The aim is to find which of 14 point defects in crystals that contain gold has a substitution energy of 0.9 eV, to within 0.1 eV. The substitution energy is calculated with PBE in VASP 6.6.1, one candidate at a time. The following table lists the change in volume per atom of the candidates, drawn from calculations carried out earlier.

| candidate | crystal structure | defect | change in volume (%) |
|---|---|---|---|
| YAuO2 | P6_3/mmc | F-doped, −1.5% biaxial strain in the (0001) plane, cell of 32 atoms | 1.052 |
| LuInAu2 | Heusler | Pb-doped, cell of 32 atoms | 0.893 |
| LaAl3Au | I4mm | Pd-doped, cell of 25 atoms | -0.399 |
| SrAuAs | Cmcm | Te-doped, +3% biaxial strain in the (10-10) plane, cell of 24 atoms | 0.908 |
| KAuC2N2 | R-3 | Ba-doped, cell of 36 atoms | -0.609 |
| NaAu2 | cubic Laves | Zn-doped, cell of 24 atoms | -1.235 |
| FeAuPd6 | P4/mmm | Zn-doped, cell of 32 atoms | -0.769 |
| CuAuSnBi | P3m1 | In-doped, cell of 36 atoms | -0.103 |
| Au2P3 | C2/m | Ag-doped, cell of 30 atoms | 0.117 |
| TiAu | P4/nmm | Zr-doped, cell of 32 atoms | 1.188 |
| CuAu2 | P-3m1 | Fe-doped, cell of 27 atoms | 0.210 |
| MgAlAu2 | P6_3/mmc | Sn-doped, cell of 32 atoms | 1.667 |
| KAuF4 | I4/mcm | Se-doped, cell of 24 atoms | 6.437 |
| Rb4Au7Sn2 | R-3m | Ba-doped, cell of 26 atoms | -0.538 |

Previous work on point defects in crystals that contain gold shows that a larger change in volume per atom usually goes with a higher substitution energy. Within point defects in crystals that contain gold, this serves as a guide when choosing which candidate to calculate.

The first candidate is Te-doped SrAuAs, with a substitution energy of 0.2 eV. This is too low, so the next candidate has a larger change in volume per atom: Sn-doped MgAlAu2, with 1.667 %. It gives 0.9 eV. This crystal matches the target within the tolerance and is the one sought.